The task: find the biaxial strain in the (0001) plane that gives InAs (wurtzite) a volume per atom of 28.654 Å³, within 0.030 Å³. We use PBEsol in VASP 6.6.1. The available runs use -0.5, 0, +0.5 and +1 %, and nothing lies in between.

A first run at -0.5 % returns 28.042 Å³. So far the value is too low. We know that stretching a crystal usually gives it more volume. This points to +0.5 % as the next setting, and it yields 28.449 Å³.

A linear estimate from the last two runs puts the target near +1.00 %. We run the nearest available setting, +1 %, and obtain 28.651 Å³. With this value inside the tolerance, no further run is needed.